The pressure at which Co3PtSiS2 (R-3m) reaches a target net spin moment per atom

At which pressure does the net spin moment per atom of Co3PtSiS2 (R-3m) come to 0.26 μB, within 0.01 μB? Calculations with PBE, run in VASP 6.6.1, are used to find out. Structural relaxation was carried out separately, with PBEsol, before these values were calculated. Calculations are available only at 0, 5, 10, 15 and 20 GPa.

The initial calculation, at 0 GPa, returns 0.38 μB. A value above the target from the first run, taken at an end of the range, leaves only one direction open. Next in that direction is 5 GPa, with a result of 0.34 μB.

A straight line through the last two runs reaches the target at about 15.0 GPa. The nearest available setting is 15 GPa, which gives 0.28 μB. On a linear estimate from the two latest runs, the target lies near 18.3 GPa. The nearest setting is 20 GPa, giving 0.26 μB. This meets the target within the tolerance, so the search is complete after four runs.